## Search over biaxial strain in the (001) plane for a chosen band gap of InCu7O4 (C2/m)

This search sought the biaxial strain in the (001) plane giving InCu7O4 (C2/m) a band gap of 0.319 eV, within 0.006 eV. All runs used PBEsol with VASP 6.6.1. Runs were possible only at 0, +0.75, +1.5 and +2.25 %.

The search started at 0 %, which gave 0.281 eV. Since the opening run sat at the edge of the available settings and came out too low, only one direction was left to search. +0.75 % followed and returned 0.319 eV. That met the target of 0.319 eV within the tolerance, which closed the search.